Tuning the density of CrCo2Ge (Heusler) by biaxial strain in the (110) plane

For CrCo2Ge (Heusler), the biaxial strain in the (110) plane is adjusted until the density comes to 9.01 g/cm³, within 0.03 g/cm³. The density is calculated with PET-OMat-S in UPET 0.3.1. Runs are available only at -4.5, -3, -1.5 and 0 %.

The first run, at 0 %, gives 8.49 g/cm³. So far the result is too low. Because stretching a crystal usually lowers its density, the search moved to -1.5 %. That run gave 8.65 g/cm³. The last two runs, joined by a straight line, point to about -4.9 %. The next run is at -4.5 %, the nearest setting. It gives 8.99 g/cm³. This value lies close enough to the target of 9.01 g/cm³. The search is complete.